### A target minimum direct gap among crystals that contain oxygen

Among 10 crystals that contain oxygen, we looked for one with a minimum direct gap of 3.11 eV, allowing 0.10 eV, and evaluated the candidates one by one with PBEsol+SOC in VASP. All structures were relaxed with HSE06 before these calculations. The mean atomic mass, already known for every candidate, is listed below.

| candidate | mean atomic mass (u) |
|---|---|
| BaSr3O4 (Pm-3m) | 58 |
| BiFeO3 (R3c) | 63 |
| In2O3 (R-3c) | 56 |
| Sr3CaO4 (Pm-3m) | 46 |
| Ga2O3 (R-3c) | 37 |
| ZnSnO3 (R-3) | 46 |
| Al2O3 (R-3c) | 20 |
| La2AlInO6 (R-3) | 52 |
| MgSnO3 (R-3) | 38 |
| Sr3PbO4 (Pm-3m) | 67 |

For crystals that contain oxygen, earlier results show a smaller minimum direct gap mostly where the mean atomic mass is higher, so this trend guides the search.

Starting with In2O3, we obtain 1.17 eV. This is too low, so we turned to a crystal with a lower mean atomic mass: MgSnO3, whose mean atomic mass is 38 u, gives 3.08 eV. With this the target of 3.11 eV is met within the tolerance, and this crystal is the answer.